# LiAlO2 (R-3m): finding the share of Al replaced by Ga that gives a chosen band gap

I looked for the share of Al replaced by Ga at which the band gap of LiAlO2 (R-3m) hits 6.17 eV (tolerance 0.10 eV), using PBE in the unnamed code. Runs are only available at 0, 33.3, 66.7 and 100 %.

The first run, at 66.7 %, gives 4.26 eV. Too low, but one run can't show which way to move. A second run at 33.3 %: 4.96 eV. Not far enough yet. Going further, to 0 %, gives 6.16 eV. This is within the tolerance, and the search is done.

Every run above is in the table below, in the order it was made.

| share replaced (%) | band gap (eV) |
|---|---|
| 66.7 | 4.26 |
| 33.3 | 4.96 |
| 0 | 6.16 |